# Biaxial strain in the (100) plane at which MgGeO3 (Cmcm) attains the wanted volume per atom

Sought is the biaxial strain in the (100) plane at which MgGeO3 (Cmcm) has a volume per atom of 9.26 Å³, within 0.02 Å³. Calculations with TPSS in VASP are used. Results can be obtained at -1, -0.5, 0, +0.5 and +1 % and at no intermediate or additional settings.

The first run, at -0.5 %, gives 9.31 Å³. It is known that stretching a crystal usually gives it more volume. With the current value too high, -1 % was therefore chosen next, and 9.23 Å³ was obtained. The target of 9.26 Å³ is bracketed by the adjacent settings -1 % and -0.5 %, neither of which is close enough. The best available result is therefore 9.23 Å³, from -1 %. A straight line between the two results reaches 9.26 Å³ at approximately -0.81 %.